At which strain along [110] under uniaxial stress does the volume per atom of ZnO (rock salt) reach 9.363 Å³, within 0.006 Å³? Calculations with PBEsol+D3 in SIESTA answer this. The runs are limited to -1, 0, +1 and +2 %.

The first run, at 0 %, gives 9.397 Å³.

The value so far is too high. We know that stretching a crystal usually gives it more volume. This points to -1 % as the next setting. It gives 9.363 Å³. This falls within the tolerance of the target value, 9.363 Å³. The search ends after two runs.